Finding the pressure that gives MoSi2 (I4/mmm) a chosen density

At what pressure does the density of MoSi2 (I4/mmm) come to 6.760 g/cm³, within 0.020 g/cm³? I answered this with LDA calculations in CP2K 2026.2. The calculations were limited to the settings 0, 3, 6 and 12 GPa. Any answer therefore refers to one of these values rather than to a point in between.

The first run, at 0 GPa, gives 6.447 g/cm³.

It is known that pressure raises the density. As the result up to this point was too low, this pointed towards 6 GPa, which gave 6.611 g/cm³.

A linear estimate from the last two runs puts the target at roughly 11.5 GPa, so the next run was at 12 GPa, the closest setting available. It gives 6.764 g/cm³.

This is close enough to 6.760 g/cm³ to meet the tolerance, and so the search ended.